We seek, among 11 crystals that contain gallium, one with a minimum direct gap of 3.4 eV (tolerance 0.1 eV). Candidates are calculated one by one with MS2 in GPAW 26.7.0. The geometries used here come from relaxations with PBE.

The mean atomic mass, already known for each candidate, is listed below.

| candidate | structure | mean atomic mass (u) |
|---|---|---|
| LuAl2GaO6 | R3 | 39 |
| AlGa2BAs4 | Pm | 60 |
| AlGaBN3 | P3m1 | 25 |
| Ga2AsP | Pmn2_1 | 61 |
| AlGa2BN4 | Cm | 29 |
| GaN | zinc blende | 42 |
| Ga4SbAs3 | P-43m | 78 |
| GaCuAsCl | I2_12_12_1 | 61 |
| AlGaIn2O6 | P-6m2 | 42 |
| GaIn3S6 | R3 | 61 |
| GaInCu2O4 | P-3m1 | 47 |

We are guided by earlier results for crystals that contain gallium: where the mean atomic mass is higher, the minimum direct gap is mostly smaller.

Candidate 1 is GaInCu2O4, with a minimum direct gap of 1.2 eV.

Too low. We therefore take AlGaBN3, whose mean atomic mass is lower (25 u), and obtain 3.4 eV.

This is the crystal we were looking for, so the search ends here.